**Finding the shear strain between [100] and [010] at which Y2ScInN4 (Pmmm) reaches a target effective hole mass**

Using LDA in CP2K, we look for the shear strain between [100] and [010] that brings the effective hole mass of Y2ScInN4 (Pmmm) to 0.35 mₑ, within 0.01 mₑ. We're limited here, because the only settings available for a run are 0, +2.25, +4.5 and +6.75 %.

The first run is at 0 %, and it comes out at 0.41 mₑ.

The first run lay at the limit of the available settings, and its value is too high. Of the settings left, +2.25 % is taken next. The result is 0.37 mₑ.

The last step helped but fell short, so the next run is at +6.75 %, further along. It gives 0.32 mₑ.

Following a straight line through the last two results lands us near +4.1 %. Running at the closest setting, +4.5 %, we get 0.34 mₑ.

That is close enough, and with four runs made the search is finished.

Putting it all in one place, the table shows the runs from above in the same order as they were carried out.

```
strain (%),hole mass (mₑ)
0,0.41
2.25,0.37
6.75,0.32
4.5,0.34
```